This search looks for the strain along [001] under uniaxial stress that brings the elastic constant C33 of GeSiC2 (P-4m2) to 348.3 GPa, within 0.5 GPa, using PBEsol in Quantum ESPRESSO. Calculations are available at -1, -0.5, 0, +0.5 and +1 % and at no other settings.

First run at 0 % gives 351.1 GPa. The value is above the target. A single run says nothing about direction, so +0.5 % is tried as well and gives 353.6 GPa.

By a straight line through the last two points, the target lies at about -0.56 %. The run at -0.5 %, the closest setting available, gives 348.6 GPa. The search ends with this run, as the result lies within the tolerance.

The runs, in the sequence they were carried out:

| strain (%) | C33 (GPa) |
|---|---|
| 0 | 351.1 |
| 0.5 | 353.6 |
| -0.5 | 348.6 |